Out of 12 films with (11-20) faces, which one has an ionisation energy of 5.547 eV (within 0.050 eV)? To find out, we calculated the ionisation energy for the candidates one after the other, using r2SCAN in VASP. The geometries were relaxed first, using PBEsol, and then kept fixed for these calculations.

We start from the band gaps of the candidates, which were calculated before:

| candidate | crystal structure | film | band gap (eV) |
|---|---|---|---|
| MgCdTeS(11-20) | – | 8 Å, Te at the surface | 1.779 |
| Cs2TiPCl(11-20) | P-6m2 | 6.4 Å | 0.498 |
| AlGa3As2P2(11-20) | R3m | 7.9 Å | 1.389 |
| B2PN(11-20) | P3m1 | 8.6 Å | 1.049 |
| Al2AsP(11-20) | R3m | 7.9 Å | 1.551 |
| CoAgO2(11-20) | R-3m | 7.1 Å | 0.145 |
| Al5Ga3B2N10(11-20) | – | 8 Å, B at the surface | 2.673 |
| MgZnTe2(11-20) | R3m | 11.0 Å | 2.470 |
| Ga2CS(11-20) | R3m | 10.5 Å | 1.307 |
| MgGaInO4(11-20) | R3m | 5.0 Å | 2.087 |
| Ga2AsP(11-20) | R3m | 5.9 Å | 0.486 |
| AlGaPN(11-20) | P3m1 | 8.7 Å | 1.136 |

Among films with (11-20) faces, earlier results show that a higher ionisation energy is mostly found where the band gap is larger. This guided our choice.

1. We started with Cs2TiPCl(11-20), which gives 2.939 eV.
2. This is too low, so next we tried a crystal with a larger band gap: MgZnTe2(11-20), whose band gap is 2.470 eV. It gives 5.730 eV.
3. A straight line through the last two results puts the target at a band gap of about 2.341 eV. Of the candidates left, MgGaInO4(11-20) comes nearest (2.087 eV), and it gives 6.035 eV.
4. The result for MgGaInO4(11-20) is further from the target than before, which the rule of thumb did not predict. The band gap is only part of the story, and the search goes on. With the result above the target, Al2AsP(11-20) follows, having a band gap of 1.551 eV, which is smaller. Its result is 5.845 eV.
5. The result is too high. Ga2CS(11-20), with a band gap of 1.307 eV, is a candidate with a smaller band gap, and it gives 5.213 eV.
6. Drawing a straight line through the two latest results, we expect the target near a band gap of 1.436 eV. The closest remaining candidate is AlGa3As2P2(11-20) at 1.389 eV, which gives 5.513 eV.

That is close enough, so this is the one.